**Finding the share of As replaced by Sb that gives Al3GaAs3P (Pm) a chosen lattice parameter b**

Calculations with PBEsol in VASP determine the share of As replaced by Sb that brings the lattice parameter b of Al3GaAs3P (Pm) to 4.05 Å within 0.01 Å. The available settings are limited to 0, 33.3, 66.7 and 100 %.

First run at 100 % gives 4.21 Å. With the value from the extreme setting too high, the search moves inward to 66.7 %, which gives 4.13 Å. The last two runs, joined by a straight line, put the target near 33 %. At 33.3 %, the closest setting available: 4.05 Å. That matches 4.05 Å within tolerance, and the search stops here, after three runs.

Below are all runs, in the order they were made.

<table>
<tr><th>share replaced (%)</th><th>b (Å)</th></tr>
<tr><td>100</td><td>4.21</td></tr>
<tr><td>66.7</td><td>4.13</td></tr>
<tr><td>33.3</td><td>4.05</td></tr>
</table>